Finding the strain along [1-100] under uniaxial stress that gives Ga5In2P7 (R3m) the band gap we want

At which strain along [1-100] under uniaxial stress does Ga5In2P7 (R3m) reach a band gap of 0.83 eV, within 0.02 eV? I worked this out with PBEsol calculations in VASP 6.6.1. For the setting itself, the options are limited to 0, +1.5, +3 and +4.5 %.

Starting at 0 %, the calculation gave 0.94 eV. After the first result came back too high at an end of the range, the search could only go one way. +3 % was next in line and returned 0.71 eV. A straight line through the last two runs reaches the target at about +1.4 %. The nearest setting available is +1.5 %, which gave 0.84 eV. Since that falls inside the tolerance, no further runs were needed. In total it took three runs.